I looked for a formation energy of −1.01 eV/atom, within 0.08 eV/atom, among 8 crystals that contain molybdenum. Each candidate was calculated in turn, using optB88-vdW in SIESTA.

The table lists the mean nearest-neighbour distance of every candidate. These values come from earlier calculations.

| candidate | mean nearest-neighbour distance (Å) |
|---|---|
| WMoS4 (R3m) | 2.43 |
| MoN (WC type) | 2.19 |
| Zr2HfMoC4 (Cm) | 2.27 |
| WMoN2 (P-3m1) | 2.19 |
| TaNbMo2 (P2/m) | 2.77 |
| NbMoO5 (I4mm) | 1.88 |
| WMoO4 (P-6m2) | 2.05 |
| TiCu2Mo (P4mm) | 2.62 |

For crystals that contain molybdenum, earlier results show a clear trend. A larger mean nearest-neighbour distance usually means a higher formation energy. So I picked candidates with that in mind.

1. The first run was for WMoO4. It gave a formation energy of −2.18 eV/atom.
2. That falls short. A crystal with a larger mean nearest-neighbour distance should help, so I ran WMoS4, whose mean nearest-neighbour distance is 2.43 Å. It gave −1.18 eV/atom.
3. That is too low, so I picked a crystal with a larger mean nearest-neighbour distance: TiCu2Mo, at 2.62 Å. It gave 0.09 eV/atom.

I stopped the search after three runs. We were aiming at −1.01 eV/atom, and the crystal did not turn up. From the results and the search rule, its mean nearest-neighbour distance should be between 2.43 Å and 2.62 Å. There is no untried candidate in that range. The nearest result was for WMoS4, at −1.18 eV/atom.